### Search among crystals that contain sodium for a target band gap

Among 13 crystals that contain sodium, a crystal with a band gap of 2.5 eV, to within 0.1 eV, was sought. Candidates were calculated one after another with PBE0@PBE, using GPAW. The atomic positions and cell shapes were taken from an earlier relaxation with PBE+D3(BJ).

The candidates are listed below together with their mean atomic mass, which was known in advance.

| candidate | structure | mean atomic mass (u) |
|---|---|---|
| NaHS | Pbcm | 18.69 |
| NaAuICl | Pmm2 | 95.58 |
| NaGeI3 | P2_1/m | 95.26 |
| Na2SnH6O6 | R-3 | 17.78 |
| RbNaI2O8 | R3m | 40.85 |
| NaHS | R3m | 18.69 |
| NaHS | P2_1/m | 18.69 |
| NaLuH2F2 | R3m | 39.66 |
| NaHO | P2_1/m | 13.33 |
| NaSbBr2Cl2 | Pm | 62.58 |
| RbNaCl2O8 | R3m | 25.61 |
| NaHS | P4/nmm | 18.69 |
| RbNaBr2O8 | R3m | 33.02 |

The choice of candidates was guided by earlier results for crystals that contain sodium, in which the band gap was mostly smaller where the mean atomic mass was higher.

RbNaCl2O8 was calculated first, and its band gap was found to be 7.1 eV. Being too high, the result led to the choice of NaGeI3, a crystal with a higher mean atomic mass of 95.26 u, which yielded 3.2 eV. The value lay above the target, so the search moved to a higher mean atomic mass. For NaAuICl, with 95.58 u, the calculation gave 2.5 eV. This crystal satisfied the requirement of 2.5 eV, and the search closed after three runs.